### A screen of crystals of space group Pmmm by mean nearest-neighbour distance

Which of 12 crystals of space group Pmmm reaches a mean nearest-neighbour distance of 2.3654 Å, to within 0.0300 Å? Candidates are calculated in turn with SevenNet-0 in SevenNet 0.13.0. For all candidates, the mean atomic mass is available beforehand:

\begin{tabular}{lr}
\hline
candidate & mean atomic mass (u) \\
\hline
Hf2GeSnO8 & 56.36 \\
Fe2Ni5Rh & 63.51 \\
Ti2BrNF2 & 37.94 \\
Cs2CdPbBr3Cl3 & 93.15 \\
MnCoNi2 & 57.81 \\
CoCuAuSn & 109.54 \\
HfSi2GeO8 & 36.27 \\
NiPt3S4 & 96.52 \\
AlCuRh & 64.48 \\
W2MoTeO12 & 48.95 \\
TaW2Mo & 161.15 \\
NiCu7Ag2Pt2 & 92.45 \\
\hline
\end{tabular}

Earlier results for crystals of space group Pmmm show that those with a higher mean atomic mass mostly have a larger mean nearest-neighbour distance, and this guides the choice of candidates. The first candidate is HfSi2GeO8, with a mean nearest-neighbour distance of 1.8436 Å. A value that is too low calls for a higher mean atomic mass, so Cs2CdPbBr3Cl3, whose mean atomic mass is 93.15 u, is calculated next, giving 2.9913 Å. A straight line through the last two results puts the target at a mean atomic mass of about 62.13 u. Of the remaining candidates, Fe2Ni5Rh comes nearest with 63.51 u and gives 2.4911 Å. Following a straight line through the two latest results, the target lies at a mean atomic mass near 56.06 u, so Hf2GeSnO8 (56.36 u), the nearest remaining candidate, is tried and gives 1.9946 Å. The value is too low, which points to a higher mean atomic mass. The next candidate, MnCoNi2 at 57.81 u, gives 2.4797 Å. After five runs, the search stops short of its aim. The accumulated results and the guiding rule place the mean atomic mass of the wanted crystal between 56.36 u and 57.81 u. None of the remaining candidates lies in that interval, and the nearest value obtained was 2.4797 Å, for MnCoNi2.